Searching films with (100) faces that contain oxygen for a chosen electron affinity

The question: which of 10 films with (100) faces that contain oxygen has an electron affinity of 3.2 eV, within 0.1 eV? The electron affinity is calculated with HSE06@PBE in GPAW, for one candidate at a time. Before these calculations, each crystal structure had been relaxed with LDA.

Each candidate's band gap is already known from earlier work. Here they are.

```
candidate	crystal structure	film	band gap (eV)
TaNbO5(100)	Pmn2_1	9.5 Å	4.08
ZrSi3O8(100)	Cmmm	8.9 Å	4.00
Ga2O3(100)	C2/m	5.9 Å	4.15
ZrHfO4(100)	Pmmn	5.3 Å	4.26
AlGa3O6(100)	–	12 Å, Al at the surface	4.56
Ga3InO6(100)	–	12 Å, In at the surface	3.87
Mg2ZnO3(100)	P2_1/m	5.1 Å	2.63
TaAlO4(100)	I-4m2	7.6 Å	5.05
SiPbO4(100)	Pmn2_1	6.0 Å	1.75
GeO2(100)	rutile	11.0 Å	4.04
```

We use a rule from earlier results for films with (100) faces that contain oxygen. A larger band gap usually comes with a smaller electron affinity. This guides the choice.

The first candidate is Ga3InO6(100). Its electron affinity comes out at 3.9 eV. Too high. The next candidate should have a larger band gap. We take ZrHfO4(100) (4.26 eV), which gives 1.4 eV. Drawing a straight line through the last two results suggests a band gap of about 3.98 eV. Next is ZrSi3O8(100), which comes nearest with 4.00 eV. It returns 4.0 eV. The last two results, joined by a straight line, point to a band gap of roughly 4.08 eV. Next: TaNbO5(100) (4.08 eV), result 3.2 eV. This is the crystal we were looking for.